**Screening of crystals that contain boron for a target Young's modulus**

Among 14 crystals that contain boron, a crystal with a Young's modulus of 322.1 GPa, within 20.0 GPa, was sought. The Young's modulus was calculated for one candidate at a time with PET-OMat-S in UPET 0.3.1.

Earlier calculations give the following values of the formation energy for the candidates.

<table>
<tr><th>candidate</th><th>structure</th><th>formation energy (eV/atom)</th></tr>
<tr><td>FeCoB2</td><td>Pmn2_1</td><td>-0.3587</td></tr>
<tr><td>CoNiB</td><td>Fmmm</td><td>-0.2604</td></tr>
<tr><td>ScPb3B3</td><td>R3m</td><td>0.6139</td></tr>
<tr><td>B3PN2</td><td>I-4m2</td><td>-0.5349</td></tr>
<tr><td>AlB2PN2</td><td>P3m1</td><td>-0.6318</td></tr>
<tr><td>InBN2</td><td>I-42d</td><td>-0.2829</td></tr>
<tr><td>MnNiB2P2</td><td>Pm</td><td>-0.0437</td></tr>
<tr><td>BPC2</td><td>P222_1</td><td>0.1868</td></tr>
<tr><td>CoNiB2</td><td>Amm2</td><td>-0.2921</td></tr>
<tr><td>TiTa2VB4</td><td>P2/m</td><td>-0.5312</td></tr>
<tr><td>Li6Si2B</td><td>P-62m</td><td>0.0441</td></tr>
<tr><td>GaIn2BBi4</td><td>P3m1</td><td>0.3786</td></tr>
<tr><td>Ga5BP6</td><td>P3m1</td><td>-0.2885</td></tr>
<tr><td>Li3Nb2Ir3B</td><td>R3m</td><td>-0.1747</td></tr>
</table>

Among crystals that contain boron, a higher formation energy has mostly gone with a lower Young's modulus in earlier results, and the selection was made accordingly.

1. The calculation for GaIn2BBi4, taken first, yields 36.3 GPa.
2. Too low. Moving to a lower formation energy, the next candidate is CoNiB (-0.2604 eV/atom), which yields 290.7 GPa.
3. The linear estimate from the last two results is a formation energy of about -0.3393 eV/atom. The closest remaining candidate is FeCoB2, with -0.3587 eV/atom, and it yields 358.7 GPa.
4. A straight line through the last two results puts the target at a formation energy of about -0.3058 eV/atom. Of the remaining candidates, CoNiB2 (-0.2921 eV/atom) comes nearest and gives 316.3 GPa.

The result matches the target of 322.1 GPa within the tolerance, so this is the crystal sought.